## Matching a target formation energy within a set of crystals that contain cadmium

The task is to pick, from 10 crystals that contain cadmium, a crystal whose formation energy is -1.581 eV/atom, within 0.050 eV/atom. The formation energy is computed with LDA in SIESTA 5.4.2, one candidate after another.

For each candidate we already have the mean nearest-neighbour distance from earlier calculations:

```
candidate   structure  mean nearest-neighbour distance (Å)
In2Cd3SnO8         Cm                                2.099
Cd2PI            P3m1                                2.569
CdSn3Te4        P-43m                                2.891
Mg5CdSe4S2         Cm                                2.484
ZnCd2TeSe2       Immm                                2.738
CdHgS2            R3m                                2.508
CdCu2GeTe4      I-42m                                2.583
Cd4TeSe2S        P3m1                                2.593
Cd4HgSe5         Imm2                                2.596
CdZnS2           Ima2                                2.360
```

For crystals that contain cadmium, earlier results show that those with a larger mean nearest-neighbour distance mostly have a higher formation energy. That helps decide which candidate to try next.

1. First up is ZnCd2TeSe2, and its formation energy is -0.341 eV/atom.
2. This is too high. Going to a smaller mean nearest-neighbour distance leads to In2Cd3SnO8, at 2.099 Å, which gives -1.591 eV/atom.

This crystal matches the target within tolerance, which ends the search.